Target: an in-plane stress of -1.334 GPa (tolerance 0.300 GPa) for CdS (zinc blende), adjusted through the biaxial strain in the (111) plane. Method: PBE, Quantum ESPRESSO 7.5. Within this data set, the setting takes the values -3, -1.5, +1.5 and +3 % only.

The initial calculation at -3 % yields -2.881 GPa.

The result is too low. The side of the next step is fixed by the fact that more stretching needs more tensile stress, and the run at -1.5 % gave -1.399 GPa.

With this result inside the tolerance, the search is complete. It required two runs.